The aim is to find, among 11 crystals that contain antimony, one with an elastic constant C11 of 27.05 GPa (tolerance 6.00 GPa). Each candidate is calculated in turn with PET-OMAD-S in UPET. Earlier calculations give the following volumes per atom for the candidates:

| candidate | structure | volume per atom (Å³) |
|---|---|---|
| Ga3Bi2Sb | P3m1 | 30.6 |
| CaSn2Sb2 | P-3m1 | 30.6 |
| Ga2In3Sb4N | R3m | 27.9 |
| K4ZnSbAs | R3m | 38.5 |
| Mg4TlSb | R-3m | 25.7 |
| GaIn3Sb2As2 | P-4m2 | 29.9 |
| Ga3SbP2 | I-4m2 | 22.6 |
| Al6GaBSb8 | P-42m | 27.5 |
| Al3Sb2P | I-4m2 | 25.9 |
| IrSb3 | Im-3 | 25.0 |
| B5SbAs2P2 | R3m | 13.6 |

Among crystals that contain antimony, a larger volume per atom has mostly gone with a lower elastic constant C11 in earlier results, so the search uses that. I started with B5SbAs2P2. Result: 281.66 GPa. Too high, so next a crystal with a larger volume per atom: K4ZnSbAs (38.5 Å³), which gives 23.57 GPa. This crystal meets the target within the tolerance. Total: two runs.